Which of 9 crystals of space group Cmcm has a density of states near the Fermi level of 0.171 states/eV per atom, within 0.020 states/eV per atom? We answer this by calculating candidates one by one with PBEsol in CP2K. These calculations start from structures previously relaxed with PBE. The mean atomic mass of each candidate is already known and is listed below.

| candidate | mean atomic mass (u) |
|---|---|
| ZrSbH3 | 43 |
| ZrSiH3 | 24 |
| Re3B | 142 |
| HfVH3 | 46 |
| ZrGeH3 | 33 |
| VSnH3 | 35 |
| ZrVH3 | 29 |
| ZrPbH3 | 60 |
| RhRu3 | 102 |

In earlier results for crystals of space group Cmcm, the mean atomic mass and the density of states near the Fermi level mostly rise together, those with a higher mean atomic mass having a higher density of states near the Fermi level. We follow this trend in choosing.

For HfVH3, the first candidate, the result is 0.521 states/eV per atom. Since the result is too high, we move to ZrSiH3, whose mean atomic mass of 24 u is lower. Its result is 0.164 states/eV per atom. It matches the target of 0.171 states/eV per atom, and the search stops with this crystal.